### Searching crystals of space group R3m for a chosen density

We look for the crystal among 10 crystals of space group R3m whose density is 4.76 g/cm³, within 0.10 g/cm³, and calculate the density of one candidate at a time with PBE+D3 in SIESTA.

We already know the mean atomic mass of every candidate and list it below.

| candidate | mean atomic mass (u) |
|---|---|
| Mg2Zn3Te5 | 88 |
| MgZn4Se5 | 68 |
| AlInAs2 | 73 |
| Cd2SeS | 84 |
| Mg2PBr | 40 |
| Al3InAs2P2 | 51 |
| In2AsP | 84 |
| Mg2SeS | 40 |
| MgHgTeSe | 108 |
| Mg3Zn4O7 | 32 |

The search draws on a trend among crystals of space group R3m: in earlier results, those with a higher mean atomic mass mostly show a higher density. For the first candidate, Mg2SeS, the calculation gives 2.68 g/cm³. Too low, so we pick a crystal with a higher mean atomic mass. The choice is Mg2Zn3Te5, at 88 u, which gives 4.69 g/cm³. This crystal is the one the search looks for, so the search ends.